**Si5SnN8 (Pm): solving for the share of Si replaced by Ge that yields a given density**

This search looks for the share of Si replaced by Ge that brings the density of Si5SnN8 (Pm) to 5.665 g/cm³ within 0.080 g/cm³, using CP2K 2026.2 with LDA. Calculations are possible at 0, 40, 60, 80 and 100 %, and at no other settings.

Running at 80 % first, we obtain 5.345 g/cm³. That is too low, and one run does not tell us which way to go, so we try 100 % next. It gives 5.624 g/cm³. This meets the target within the tolerance. The search took two runs in total.